Let us ask at what biaxial strain in the (010) plane the band gap of Si3SnO8 (C2/m) equals 4.413 eV, allowing a tolerance of 0.020 eV. The answer comes from calculations with r2SCAN, made in VASP. For this question the available settings are -3, -2, -1 and 0 %, and the answer must be drawn from among them.

At 0 %, the starting point, the result is 4.286 eV. A value that is too low at the very edge of the range leaves only one side to search. Of the settings on that side, -2 % comes next. It gives 4.531 eV.

A straight line through the last two points meets the target at about -1.0 %. The nearest available setting, -1 %, yields 4.405 eV. The target of 4.413 eV is thus met within the tolerance, and the search ends.